# Biaxial strain in the (001) plane required for a given volume per atom of SiS2 (Ibam)

At what biaxial strain in the (001) plane does the volume per atom of SiS2 (Ibam) equal 25.4 Å³ to within 0.1 Å³? This is determined by r2SCAN+D4 calculations in the unnamed code. Calculations are available only at the following settings: 0, +0.8, +1.6 and +2.4 %.

Run 1: at 0 %, result 24.6 Å³. Present result: too low. Relevant relation: stretching a crystal usually gives it more volume. Next setting: +1.6 %. Result at +1.6 %: 25.4 Å³. The deviation from 25.4 Å³ is within the tolerance. The search is complete after two runs.